The change in volume per atom of TiSnPb2O6 (Pmm2) depends on the pressure. Target: −1.959 %, tolerance 0.200 %. Each run is a MACE-MPA-0 calculation in MACE. The run grid is fixed at 2, 4, 6 and 8 GPa. Points between these settings cannot be run.

Run 1 at 4 GPa gives −3.593 %. Too low. The direction is not yet known. A probe at 8 GPa gives −6.362 %. The last two points, joined by a straight line, hit the target near 1.6 GPa. Next run: 2 GPa. Result: −1.935 %. The result is close enough to −1.959 %. The search ends here, after three runs.